## Finding the biaxial strain in its plane that gives ZrSn3S8 (single layer) a target minimum direct gap

At which biaxial strain in its plane does the minimum direct gap of ZrSn3S8 (single layer) reach 1.053 eV, within 0.010 eV? We answer this with PBE calculations in CP2K. We can only run the calculation at the following settings: -2.4, -1.2, 0, +1.2 and +2.4 %.

The starting run at −1.2 % comes out at 1.208 eV. That is too high, and from a single run we cannot tell which way to go. A second run at 0 % gives 1.130 eV. A straight line through the last two runs reaches the target at about +1.2 %. The nearest setting available is +1.2 %, and it gives 1.059 eV. This matches the target of 1.053 eV within the tolerance, so the search stops after three runs.

All the runs above appear in the table below, in the order in which they were performed.

| strain (%) | minimum direct gap (eV) |
|---|---|
| −1.2 | 1.208 |
| 0 | 1.130 |
| 1.2 | 1.059 |